The aim was to find, among 10 crystals of space group P-3m1, a crystal with a band gap of 2.894 eV within 0.100 eV. Calculations used PBE in VASP, one candidate after another. For each candidate, the formation energy is known from earlier calculations, as shown in the following table.

```
candidate,formation energy (eV/atom)
Ti2SnPb3O9,-1.990
ScAl2Ru3,-0.590
In3CuAu2Sn6,-0.044
Ba2SrHf3O9,-3.377
Sr3ZrSn2O9,-2.563
Te2SeO9,-0.368
ZnSn2Te3,-0.228
La2O3,-3.447
GePb2S3,-0.419
LiAg5F6,-1.271
```

The choice of candidates followed a trend from earlier results for crystals of space group P-3m1. In these, the band gap mostly falls as the formation energy rises. We began with ScAl2Ru3, which gives 0.000 eV. The value is too low. The next candidate, Sr3ZrSn2O9, has a lower formation energy of -2.563 eV/atom and gives 2.832 eV. It is therefore the crystal we were looking for. The search took two runs.